This entry determines the pressure at which Cu6SeS5 (P3m1) attains a lattice parameter c of 16.5309 Å, within a tolerance of 0.0200 Å. The calculations use PBE and were run in SIESTA. It should be understood that results can be obtained solely at 0, 1.5, 3 and 4.5 GPa.

The first run, at 0 GPa, gives 16.7956 Å. The value obtained so far is too high. Since pressure usually shortens the lattice parameters, the next run is made at 3 GPa, which gives 16.5731 Å. The previous step was in the correct direction but insufficient. Continuing to 4.5 GPa gives 16.4790 Å. Between the adjacent settings 3 GPa and 4.5 GPa the result passes the target of 16.5309 Å, yet neither falls within the tolerance. Interpolating linearly gives about 3.7 GPa as the point where the target would be reached. Of the two, 3 GPa comes closest, at 16.5731 Å.